The task is to find the pressure at which MgF2 (rutile) has a density of 3.30 g/cm³, within 0.01 g/cm³. The runs use PBE+D3(BJ) in GPAW. Only the following settings are available: 0, 2, 4 and 6 GPa.

Start at 0 GPa. Result: 3.13 g/cm³. Because pressure raises the density and the current value is too low, the next setting to try is 4 GPa. This yields 3.24 g/cm³. By a linear estimate the target lies near 6.2 GPa. The nearest setting available is 6 GPa. Result: 3.30 g/cm³. The tolerance is met. The search stops here.